**Finding the pressure that gives Sr3Hf2O7 (I4/mmm) a chosen lattice parameter a**

Calculations with PBE in VASP 6.6.1 are used to find out at which pressure the lattice parameter a of Sr3Hf2O7 (I4/mmm) equals 4.0634 Å, within 0.0040 Å. Only the following settings are available for runs: 0, 2.5, 5, 7.5 and 10 GPa.

The first run, at 0 GPa, gives 4.1302 Å. Because pressure usually shortens the lattice parameters, a result that is too high points toward 2.5 GPa. Running at 2.5 GPa, we obtain 4.1068 Å.

From a straight line through the last two points we estimate 7.1 GPa. The closest setting available is 7.5 GPa, giving 4.0651 Å. We have reached the target of 4.0634 Å within the tolerance, which ends the search.